Which of 10 crystals of the NiAs type has a maximum zone-centre phonon frequency without LO shift of 659.1 cm⁻¹, within 20.0 cm⁻¹? The maximum zone-centre phonon frequency without LO shift is calculated with PBE in GPAW 26.7.0, one candidate at a time. Known values of the volume per atom, from previous calculations, for all candidates:

```
candidate,volume per atom (Å³)
TiSb,22.09
CdSe,23.83
PdSb,21.12
PtPb,22.99
TaN,10.90
PbTe,35.77
NbN,10.65
PtBi,23.58
SnPb,32.88
GaSn,24.91
```

For crystals of the NiAs type, earlier results link a larger volume per atom to a lower maximum zone-centre phonon frequency without LO shift in most cases. Candidates are chosen with this in mind. The search starts with PdSb, which gives 187.1 cm⁻¹. Below target, so the next candidate is NbN, with a smaller volume per atom of 10.65 Å³. It gives 644.0 cm⁻¹. With this result inside the tolerance, the crystal is identified and the search is complete after two runs.